Calculations with rev-vdW-DF2 in VASP 6.6.1 determine the minimum direct gap of 11 crystals of space group R-3, one at a time, until one comes to 3.3 eV, within 0.1 eV. Below is the formation energy of each candidate, taken from earlier calculations.

| candidate | formation energy (eV/atom) |
|---|---|
| InGeTe3 | -0.16 |
| HfSnO3 | -2.76 |
| CdPTe3 | -0.05 |
| NiPSe3 | -0.12 |
| MnPSe3 | -0.20 |
| SnAsSe3 | -0.13 |
| ZnPTe3 | -0.02 |
| MgGeO3 | -2.35 |
| PbPTe3 | -0.06 |
| CdSnP2S6 | -0.46 |
| SnPS3 | -0.43 |

Earlier results for crystals of space group R-3 show that those with a higher formation energy mostly have a smaller minimum direct gap. This trend guided the choice of candidates. A first calculation for SnPS3 yields 1.6 eV. Since the value is below the target, HfSnO3 is chosen for its lower formation energy of -2.76 eV/atom. Its result is 3.3 eV. This crystal satisfies the target, and no further candidates are needed.